At what strain along [0001] under uniaxial stress does Ga2O3 (R-3c) reach a volume per atom of 9.845 Å³, within 0.010 Å³? Calculations with PBEsol in VASP can answer that, as follows. Only the following settings can be run: -2, -1, 0, +1 and +2 %.

The first run, at 0 %, gives 9.735 Å³. Here it helps to recall that stretching a crystal usually gives it more volume. The value is currently too low, so the next run uses +1 % and gives 9.788 Å³. A straight line through the last two runs reaches the target at about +2.1 %. The nearest available setting is +2 %, which gives 9.841 Å³. This result is close enough to 9.845 Å³, and the search ends after three runs.